Looking through crystals that contain gallium for the required shear modulus

This search covers 15 crystals that contain gallium. The target is a shear modulus of 54.92 GPa, with a tolerance of 3.00 GPa, and I calculate the candidates singly with MACE-MPA-0 in MACE 0.3.16. The table below gives the mean nearest-neighbour distance of each candidate, as known from earlier calculations.

```
candidate      structure  mean nearest-neighbour distance (Å)
Ga3BAs4            P-43m                                2.291
ScGa3In4N8            Pm                                2.033
NaGaCd2            F-43m                                3.086
AlGa3In4N8           P-4                                2.010
Ga4CoIr3           Im-3m                                2.618
Ga5Sb4P             Imm2                                2.561
YSc3Ga3In2As9       P31m                                2.719
BaCaAl7Ga             P2                                2.810
Al2GaIn4BSb8          Cm                                2.614
Cr4AlGaB4           Cmmm                                2.029
GaInSb2             C222                                2.926
GaIn2As2P          I-4m2                                2.554
AlGa3Au4O8         P-3m1                                2.038
Sc2AlGaN4            I-4                                1.976
Al3Ga3In2N8          P-4                                1.957
```

To choose the next candidate, I relied on earlier results for crystals that contain gallium: in these, a larger mean nearest-neighbour distance mostly comes with a lower shear modulus.

1. I started with Al2GaIn4BSb8. Its shear modulus comes out as 18.56 GPa.
2. The value is below the target. I therefore chose AlGa3Au4O8, with its smaller mean nearest-neighbour distance of 2.038 Å, and got 53.54 GPa.

This crystal meets the target of 54.92 GPa, and I stopped the search here.